At which strain along [100] under uniaxial stress does the density of B3PN2 (I-4m2) reach 3.296 g/cm³, within 0.005 g/cm³? Calculations with PBEsol in Quantum ESPRESSO 7.5 answer this. The available settings are limited to 0, +1.5, +3 and +4.5 %.

Starting at 0 % gives 3.329 g/cm³. So far the result is too high, and because stretching a crystal usually lowers its density, the search moves to +3 %: 3.259 g/cm³. A linear estimate through the last two results gives about +1.4 %. Nearest available is +1.5 %: 3.294 g/cm³. This is within the tolerance. The search is complete after three runs.